11 films that contain nitrogen are candidates. Goal: ionisation energy 5.58 eV within 0.08 eV. The ionisation energy of each is computed in turn with PBE in VASP. The table below lists the mean nearest-neighbour distance of every candidate, taken from earlier calculations.

| candidate | crystal structure | film | mean nearest-neighbour distance (Å) |
|---|---|---|---|
| YSc2InN4(110) | – | 10 Å, In at the surface | 2.253 |
| AlIn2N3(100) | Cmc2_1 | 15.4 Å | 1.987 |
| ZnSnN2(11-20) | R3m | 3.4 Å | 1.945 |
| In2PN(11-20) | P3m1 | 9.7 Å | 2.248 |
| NbN(110) | I4_1md | 7.2 Å | 2.140 |
| Al3B3PN5(11-20) | – | 9 Å, P at the surface | 1.639 |
| Sc4AlInN6(010) | Pmmn | 9.4 Å | 2.039 |
| YSc4N5(010) | Immm | 9.2 Å | 2.220 |
| AlGaPN(11-20) | P3m1 | 7.0 Å | 1.995 |
| AlBPN(11-20) | P3m1 | 7.9 Å | 1.714 |
| LiSi2N3(110) | Cmc2_1 | 13.8 Å | 1.759 |

Guide for the choice: in earlier results on films that contain nitrogen, those with a larger mean nearest-neighbour distance mostly had a lower ionisation energy.

Starting with YSc4N5(010), the calculation gives 3.39 eV.

The value is too low. LiSi2N3(110), with a smaller mean nearest-neighbour distance of 1.759 Å, comes next and gives 5.54 eV.

This crystal is the one sought. Search complete.